At what share of As replaced by P is the lattice parameter a of AlAs (zinc blende) equal to 5.666 Å, within 0.010 Å? We answer with LAK runs in VASP. The available settings are limited to 0, 25, 50, 75 and 100 %.

Start at 100 %: the result is 5.497 Å. Too low already at the end setting: this leaves only the settings on one side. Trying 75 % next gives 5.554 Å. Drawing a straight line through the last two points puts the target near 26 %. We run the nearest setting, 25 %, and get 5.672 Å. This matches 5.666 Å within the tolerance, which ends the search.